Which pressure brings the lattice parameter a of La2ScAlO6 (P4/mmm) to 3.921 Å, give or take 0.002 Å? The calculations below, done with r2SCAN in VASP, settle it. The available runs are at 0, 2, 4 and 6 GPa, and computing at any other setting was not possible.

Starting at 0 GPa, the result is 3.950 Å.

So far the result is too high, and pressure usually shortens the lattice parameters. That points to 4 GPa, and running it gave 3.922 Å.

Close enough: the result is within tolerance, and two runs were needed in total.